For Gd2CuO4 (I4/mmm), the share of Gd replaced by Y is changed until the lattice parameter c comes to 11.73 Å, within 0.01 Å. Method: PBEsol. Program: the unnamed code. Runs are available only at 0, 25, 50, 75 and 100 %.

Starting at 100 % gives 11.56 Å. Since the first value was too low and came from an end setting, the search can only move one way. It moves to 50 %, which gives 11.68 Å. The last two runs, joined by a straight line, point to about 29 %. The closest available setting is 25 %, which gives 11.73 Å. This is within the tolerance. The search ends.